The goal was to find, among 16 gallium-doped crystals, a crystal with a substitution energy of 3.221 eV, give or take 0.100 eV. Candidates were calculated one by one with SevenNet-0 in SevenNet 0.13.0. Earlier calculations had already given the change in volume per atom of each candidate, as listed below.

```
candidate  crystal structure                                                             defect  change in volume (%)
Si3GeSnC3               P3m1                                         Ga-doped, cell of 32 atoms                -0.674
WSiGe                   I4mm                                         Ga-doped, cell of 27 atoms                 0.063
Si6GeSn                P-42m                                         Ga-doped, cell of 32 atoms                -0.987
ZnCr2S4               spinel                                         Ga-doped, cell of 28 atoms                 0.535
TiTaAl6               P4/mmm                                         Ga-doped, cell of 32 atoms                -0.004
Si2N2O                Cmc2_1                                         Ga-doped, cell of 30 atoms                 2.609
GeO2                P4_2/mnm                                         Ga-doped, cell of 24 atoms                 1.751
GeSn             zinc blende                                         Ga-doped, cell of 32 atoms                -1.818
Al4CuPt                 R-3m                                         Ga-doped, cell of 24 atoms                 0.188
MgZnF4                  Cmmm  Ga-doped, −2% biaxial strain in the (001) plane, cell of 24 atoms                 0.009
Si9Ge                   Imm2                                         Ga-doped, cell of 30 atoms                 0.684
MgZnSe2                  R3m                                         Ga-doped, cell of 28 atoms                 0.339
Si3N4                  I-43d                                         Ga-doped, cell of 28 atoms                 2.177
Mg3MoN4               Pmn2_1                                         Ga-doped, cell of 32 atoms                -0.808
Co2NiSi6               P-3m1                                         Ga-doped, cell of 36 atoms                 0.341
AlIn                    R-3m                                         Ga-doped, cell of 32 atoms                -0.863
```

Earlier results for gallium-doped crystals showed that those with a larger change in volume per atom mostly had a higher substitution energy, and this guided the choice. The first candidate was Ga-doped Mg3MoN4, with a substitution energy of 1.149 eV. Too low, and the search moved to a larger change in volume per atom, choosing Ga-doped GeO2 (1.751 %), which gave 1.240 eV. The result fell short, so a crystal with a larger change in volume per atom came next. Ga-doped Si2N2O, at 2.609 %, gave 3.284 eV. This was the crystal in question, since its value lay within the tolerance of the target.